### Matching a set surface energy among films that contain germanium

The task is to find, among 11 films that contain germanium, one whose surface energy is 1.258 J/m² within 0.040 J/m². Calculations use MACE-MPA-0+D3(BJ) in MACE 0.3.16, one crystal at a time. The table lists the mean nearest-neighbour distance of every candidate, taken from earlier calculations.

| candidate | crystal structure | film | mean nearest-neighbour distance (Å) |
|---|---|---|---|
| Mg4SiGe(101) | P4/mmm | 3.6 Å | 2.6822 |
| SiGeO4(100) | Cmmm | 12.1 Å | 1.7817 |
| GeS2(0001) | P3_221 | 9.2 Å | 2.1691 |
| TiGe2O6(001) | C2 | 5.8 Å | 1.7385 |
| MgGeO3(100) | C2/m | 6.2 Å | 1.8330 |
| GeN2(001) | Pa-3 | 9.4 Å | 1.6346 |
| GeSnO4(110) | I4_1md | 9.2 Å | 1.9051 |
| CaCdGeP2(11-20) | P6_3mc | 4.0 Å | 2.5292 |
| SiGeN2O(010) | Cc | 8.4 Å | 1.6856 |
| ZrGeO4(100) | Cmmm | 6.5 Å | 1.9040 |
| SiGe2Sn3C6(010) | Cm | 15.3 Å | 1.9737 |

Among films that contain germanium, a larger mean nearest-neighbour distance has mostly gone with a lower surface energy in earlier results, and the choice follows this. SiGeN2O(010) is run first and yields 1.923 J/m². Above the target. A larger mean nearest-neighbour distance is tried with GeS2(0001) (2.1691 Å), which gives 0.612 J/m². Joining the last two results by a straight line points to a mean nearest-neighbour distance of about 1.9309 Å. Among the rest, GeSnO4(110), at 1.9051 Å, is closest. Its result is 1.260 J/m². This is the crystal the search was for, and no further candidate is checked.